Search over the biaxial strain in the (0001) plane for NaAgBrCl (R3m), target volume per atom 22.46 Å³, tolerance 0.02 Å³. Method PBEsol, program VASP. Available settings for the runs: -1.5, -0.75, 0, +0.75 and +1.5 %. No other values can be run.

Run 1, at +1.5 %, gives 22.94 Å³.

The value is too high. Stretching a crystal usually gives it more volume, so the search moves to 0 %, which gives 22.71 Å³.

The last two runs, joined by a straight line, put the target near -1.63 %. At -1.5 %, the nearest setting, the result is 22.46 Å³.

The target was 22.46 Å³, and this result is within tolerance. Done.